For TiB2 (P6/mmm), which share of Ti replaced by Zr gives a heat capacity at 300 K of 14.6 J/(K·mol of atoms), within 0.1 J/(K·mol of atoms)? We answer this with calculations in VASP 6.6.1, using PBEsol. Calculations can be run only at the following settings: 0, 33.3, 66.7 and 100 %.

Starting at 33.3 %, we obtain 15.1 J/(K·mol of atoms). Too high, then. Since one run alone does not indicate the direction, we make a second at 66.7 % and obtain 15.7 J/(K·mol of atoms).

Drawing a straight line through the last two results, we expect the target at about 5 %. The nearest setting we can use is 0 %. It gives 14.6 J/(K·mol of atoms). The value lies inside the tolerance, so the search finishes with three runs.